For TiNbGe2 (Amm2), the aim is to find the biaxial strain in the (100) plane at which the density comes to 7.15 g/cm³ within 0.01 g/cm³. Calculations with PBEsol, carried out in SIESTA 5.4.2, settle the matter. Runs are possible at no settings other than -0.75, 0, +0.75 and +1.5 %, so the question can be answered only to within the spacing of this set.

Starting at 0 %, one obtains 7.28 g/cm³. It is known that stretching a crystal usually lowers its density. With the current value too high, this fixes the side on which the search must continue, and the run with +1.5 % returned 7.15 g/cm³. The value is within the tolerance, so the search stops at this point.